Finding the pressure that gives SiGeO4 (Fmmm) the required lattice parameter c

The question is at which pressure the lattice parameter c of SiGeO4 (Fmmm) reaches 13.198 Å, within 0.030 Å. We answer it with MACE-MPA-0 calculations in MACE. For this question, the choice is limited to 0, 3, 6 and 12 GPa, since those are the only settings at which runs are possible.

At 0 GPa, the result is 13.479 Å.

The current value is too high, and pressure usually shortens the lattice parameters. This points to 3 GPa as the next setting. The run gives 13.336 Å.

A straight line through the last two runs reaches the target at about 5.9 GPa. The nearest available setting is 6 GPa, which gives 13.180 Å.

That result is close enough to the target, and the search ends.